**Crystals that contain sulfur: looking for a chosen minimum direct gap**

Among 9 crystals that contain sulfur I want to find one with a minimum direct gap of 0.67 eV, within 0.04 eV. The minimum direct gap is computed with PBE+D3 in Quantum ESPRESSO for one candidate after another. Before these calculations, the structures had been relaxed with another method, namely PBEsol. The following table gives the mean atomic mass of the candidates, which is known beforehand.

| candidate | structure | mean atomic mass (u) |
|---|---|---|
| ZnHgS2 | P3m1 | 83 |
| Ga2S3 | R-3c | 47 |
| CdZnS2 | P-4m2 | 60 |
| LiAlS2 | R3m | 25 |
| Mg2TeS | P3m1 | 52 |
| Cu3BiS3 | R-3 | 71 |
| BaSeS | Cc | 83 |
| Cd6TeSe3S2 | P31m | 92 |
| Na2Be3S4 | P-6m2 | 22 |

Within crystals that contain sulfur, earlier results point to a trend: the mean atomic mass and the minimum direct gap mostly move in opposite directions. I choose the next candidate with this in mind. To begin, I calculate ZnHgS2 and obtain a minimum direct gap of 0.46 eV. Since the value lies below the target, I choose a crystal with a lower mean atomic mass. This is CdZnS2 (60 u), which gives 1.51 eV. Since the value lies above the target, I choose a crystal with a higher mean atomic mass. This is Cu3BiS3 (71 u), which gives 0.70 eV. That is within the tolerance, so this is the crystal I was looking for.